Target lattice parameter a for Ba2TiPbO6 (P4/mmm): scan of pressure

Which pressure gives Ba2TiPbO6 (P4/mmm) a lattice parameter a of 4.0655 Å within 0.0070 Å? Runs with SevenNet-l3i5 in SevenNet answer this. The available settings are limited to 0, 5, 10 and 15 GPa.

At 0 GPa the value is 4.2037 Å. Current value: too high. Because pressure usually shortens the lattice parameters, the search moves to 10 GPa and obtains 4.1037 Å. The last two runs, joined by a straight line, put the target near 13.8 GPa. At 15 GPa, the closest setting available: 4.0646 Å. That matches 4.0655 Å within tolerance, and the search stops here, after three runs.